### Biaxial strain in its plane and the mean nearest-neighbour distance of BiSbTe3 (single layer)

Calculations with PBEsol, performed in VASP, are used to determine the biaxial strain in its plane at which BiSbTe3 (single layer) attains a mean nearest-neighbour distance of 3.0459 Å, within 0.0010 Å. Calculations can be carried out only at the following settings: 0, +0.8, +1.6 and +2.4 %.

Starting at 0 %, the calculation gives 3.0391 Å. At this stage the result was too low. It is known that stretching a crystal usually moves its atoms apart. Accordingly, the search moved to +1.6 %, where the calculated value was 3.0539 Å. Drawing a straight line through the two latest results gives about +0.74 % for the target. The run is made at +0.8 %, the nearest available setting, and yields 3.0465 Å. This satisfies the tolerance. In total the search comprised three runs.